Among 16 crystals that contain potassium, a crystal with a band gap of 6.4 eV, within 0.3 eV, was sought by calculating the band gap of one candidate after another with r2SCAN in VASP. Values of the volume per atom from earlier calculations are available for all candidates and are given in the table.

| candidate | volume per atom (Å³) |
|---|---|
| KCl (CsCl type) | 26.8 |
| K2Cd (I4/mmm) | 49.8 |
| KF (CsCl type) | 16.1 |
| RbKF2 (R-3m) | 20.5 |
| K2Se (antifluorite) | 37.7 |
| KZnI3 (cubic perovskite) | 37.0 |
| KF (rock salt) | 18.8 |
| KB3H8 (Cmcm) | 9.7 |
| KHF2 (I4/mcm) | 13.3 |
| KSc (P2_13) | 39.0 |
| K2IBr (R-3m) | 40.1 |
| KAgCl2 (R-3m) | 25.4 |
| KZnPF (P4/nmm) | 22.1 |
| KF (NiAs type) | 18.8 |
| KI (P6_3/mmc) | 55.6 |
| KSrCl3 (cubic perovskite) | 35.8 |

Earlier results for crystals that contain potassium show that those with a larger volume per atom mostly have a smaller band gap, and this trend guided the choice. The search begins with K2Cd, which gives 0.0 eV. The result lies below the target, and the search moves to a smaller volume per atom. For RbKF2 (20.5 Å³) the calculation yields 6.6 eV. This crystal is therefore the one that was sought, and the search ended there.